A search among crystals that contain zinc for a chosen bulk modulus

This section describes a search among 9 crystals that contain zinc for a bulk modulus of 57.19 GPa, allowing 1.00 GPa. Candidates are calculated one at a time with Stillinger-Weber in LAMMPS. The following table gives the volume per atom for each candidate. All values come from earlier calculations.

| candidate | structure | volume per atom (Å³) |
|---|---|---|
| Zn3Cd2Te3Se2 | Cm | 28.035 |
| Zn8TeSe3S4 | P3m1 | 22.207 |
| Zn3CdTeSe2S | Pmm2 | 24.729 |
| Zn3Cd2HgTe3Se3 | P31m | 27.791 |
| Zn7SeS6 | Imm2 | 20.300 |
| ZnCd2HgTe4 | P3m1 | 32.362 |
| Zn2Cd2HgTe5 | Cm | 31.556 |
| HgZnTe2 | R3m | 30.882 |
| Zn2Hg2Te3Se | Pm | 29.531 |

To guide the choice, we rely on earlier results for crystals that contain zinc: in these, a larger volume per atom is mostly found together with a lower bulk modulus.

Our first calculation is for Zn2Hg2Te3Se, and the result is 51.77 GPa.

The result lies below the target, and we therefore turn to a crystal with a smaller volume per atom: Zn3Cd2Te3Se2, whose volume per atom is 28.035 Å³. It gives 57.16 GPa.

This value lies within the tolerance of the target, so this crystal is the one we were looking for.